Effective hole mass of W4Se3S5 (P3m1) as a function of biaxial strain in the (0001) plane

This entry determines the biaxial strain in the (0001) plane at which W4Se3S5 (P3m1) attains an effective hole mass of 1.03 mₑ, within a tolerance of 0.02 mₑ. The calculations use PBE+D3(BJ) and were run in VASP 6.6.1. It should be understood that results can be obtained solely at -3, -2, -1 and 0 %.

Starting at 0 %, one obtains 0.92 mₑ. A value that is too low at the extreme setting used first confines the search to one side. Accordingly, the next run is made at -2 % and gives 1.18 mₑ. A linear estimate from the last two results places the target near -0.8 %. The run is therefore made at -1 %, the closest setting available, and yields 1.04 mₑ. The deviation from the target is within the tolerance, and the search ends here.